Which of 10 crystals of two elements has an elastic constant C11 of 151.15 GPa, within 4.00 GPa? The candidates are calculated one by one with RPBE+D3 in VASP 6.6.1.

Earlier calculations provide the volume per atom for each candidate, as given in the following table.

```json
[
  {"candidate": "AlN", "structure": "wurtzite", "volume per atom (Å³)": 10.5},
  {"candidate": "InSb", "structure": "zinc blende", "volume per atom (Å³)": 36.1},
  {"candidate": "AlAs", "structure": "wurtzite", "volume per atom (Å³)": 23.2},
  {"candidate": "AlSb", "structure": "wurtzite", "volume per atom (Å³)": 29.8},
  {"candidate": "GaSb", "structure": "zinc blende", "volume per atom (Å³)": 29.6},
  {"candidate": "InN", "structure": "zinc blende", "volume per atom (Å³)": 16.1},
  {"candidate": "AlP", "structure": "wurtzite", "volume per atom (Å³)": 20.6},
  {"candidate": "InP", "structure": "zinc blende", "volume per atom (Å³)": 26.2},
  {"candidate": "InAs", "structure": "zinc blende", "volume per atom (Å³)": 29.3},
  {"candidate": "GaBi", "structure": "zinc blende", "volume per atom (Å³)": 33.1}
]
```

The choice is guided by earlier results for crystals of two elements, in which those with a larger volume per atom mostly have a lower elastic constant C11.

1. Starting with AlAs, the calculation gives an elastic constant C11 of 128.46 GPa.
2. Since the value is too low, a candidate with a smaller volume per atom follows, namely AlP with 20.6 Å³. The calculation gives 153.05 GPa.

The result matches the target of 151.15 GPa, so this is the crystal that was looked for.